Which biaxial strain in its plane gives PtPI (single layer) a band gap of 0.38 eV? We accept any result within 0.01 eV. To find out, we run PBEsol calculations in GPAW. Keep in mind that only a few settings are available. They are 0, +1, +2 and +4 %.

Our starting point is 0 %. There the calculation gives 0.58 eV. The first run sat at one end of the range of settings, and its result came out too high. That leaves settings on one side only. The next run, at +1 %, gives 0.52 eV.

The last two runs define a straight line. That line hits the target near +3.3 %. We run at +4 %, the nearest setting, and obtain 0.38 eV. This result is within the tolerance. No more runs are needed.

Let us gather all the runs in one place. The table below shows them in the order they were made.

```
strain (%)  band gap (eV)
0                    0.58
1                    0.52
4                    0.38
```